My goal was to find, among 15 crystals of space group Pm, one whose Young's modulus comes to 69.21 GPa within 6.00 GPa. I ran MACE-MPA-0 calculations in MACE for one candidate at a time. The table below lists the mean nearest-neighbour distance of each candidate, which I took from earlier calculations.

```
candidate      mean nearest-neighbour distance (Å)
Mg3CdO4                                      2.009
Ni2PtRuSi2Ge2                                2.397
CoPdSiGe                                     2.363
CoPd6PtSi8                                   2.409
AlNiCu2Ag                                    2.582
Mg2ZnCdS2O2                                  2.134
Ni6PtIrSi8                                   2.310
Sb3As5Te6                                    2.842
Ga3In5Sb4P4                                  2.577
Ga7InAs8                                     2.496
ZnSnS2                                       2.427
Be2Al3GaO8                                   1.724
LaLu2YB16                                    1.901
CoPdPt2Si2Ge2                                2.402
AlGaIn2O6                                    1.971
```

Among crystals of space group Pm, a larger mean nearest-neighbour distance has mostly gone with a lower Young's modulus in earlier results. I let that steer which candidate to try.

I started with Mg3CdO4, whose Young's modulus came out at 94.63 GPa.

The result exceeded the target, and a candidate with a larger mean nearest-neighbour distance was chosen, Mg2ZnCdS2O2 at 2.134 Å. This gave 71.96 GPa.

So this one fits, and I did not need to look further.